Goal: find the strain along [111] under uniaxial stress at which the uniaxial stress of CsRbCd2F6 (Fm-3m) is -1.06 GPa, give or take 0.10 GPa. The calculations are done with PBE in VASP 6.6.1. The available settings are -2, -1, +1 and +2 %, and no others can be run.

Starting at +1 %, we get 0.50 GPa.

So far the result is too high. The physics helps here: more stretching needs more tensile stress. Following that, we go to -1 %, which gives -0.51 GPa.

The last two runs, joined by a straight line, point to about -2.1 %. So we take -2 %, the closest available setting, which gives -1.03 GPa.

This is close enough to the target of -1.06 GPa, which ends the search after three runs.